### Tuning the volume per atom of Sb2Te (P-3m1) by means of the strain along [11-20] under uniaxial stress

At what strain along [11-20] under uniaxial stress does the volume per atom of Sb2Te (P-3m1) reach 31.517 Å³, to within 0.020 Å³? This is answered with a series of r2SCAN+D3(BJ) calculations in the unnamed plane-wave code. Only the settings -3, -1.5, 0, +1.5 and +3 % are available for runs in this workflow.

We start at 0 %, which gives 31.722 Å³. Because stretching a crystal usually gives it more volume and the current value is too high, the workflow selects −3 % as the next setting. It returns 31.511 Å³. With this value inside the tolerance, the workflow finishes.